At which number of layers does the electron affinity of PbI2 (P6_3mc) reach 4.20 eV, within 0.01 eV? Calculations with LDA in Quantum ESPRESSO 7.5 can answer this. These calculations start from structures that were already relaxed with r2SCAN+D3(BJ). Runs were possible at a fixed set of settings only. These were 1, 2, 3 and 4 layers.

The search begins at 4 layers, with a result of 4.30 eV. The search began at an extreme setting. The result came out too high. Only settings on one side can bring it down, so 3 layers is next. The new value is 4.28 eV.

That step went the right way but not far enough. So we go on to 1 layer. It gives 4.21 eV. The value is within the tolerance. No further runs are needed.

For reference, the table shows each run from the search above, in the order they were made.

| layers | electron affinity (eV) |
|---|---|
| 4 | 4.30 |
| 3 | 4.28 |
| 1 | 4.21 |